Finding the share of Se replaced by S that gives ZnCd2TeSe2 (Cm) the lattice parameter a we want

The question here is simple: which share of Se replaced by S gives ZnCd2TeSe2 (Cm) a lattice parameter a of 4.162 Å, to within 0.006 Å? We answer it step by step with Stillinger-Weber calculations in LAMMPS 22 Jul 2025. Only the following settings are available for the runs: 0, 37.5, 62.5, 87.5 and 100 %.

A first run at 37.5 % returns 4.236 Å. We are above the target, and we cannot tell from one result which way to go. A run at 62.5 % gives 4.206 Å. The last two runs define a straight line, which crosses the target near 99 %. The closest setting on offer is 100 %. It gives 4.164 Å. This lies within the tolerance, so the search is finished after three runs.